**Locating the share of Ag replaced by In at which YAg (CsCl type) attains a target density**

At which share of Ag replaced by In does YAg (CsCl type) attain a density of 6.635 g/cm³ (tolerance 0.020 g/cm³)? This is addressed with PBEsol calculations performed in VASP. Calculations are available only at the following settings: 0, 33.3, 66.7 and 100 %.

Starting at 33.3 %, the calculation returns 6.936 g/cm³. Since the value is too high and its dependence on the setting is unknown, a second point at 0 % is calculated: 7.117 g/cm³. The linear estimate is 89 %. The nearest setting, 100 %, is calculated next and gives 6.647 g/cm³. This meets the target of 6.635 g/cm³ within tolerance, and the search stops.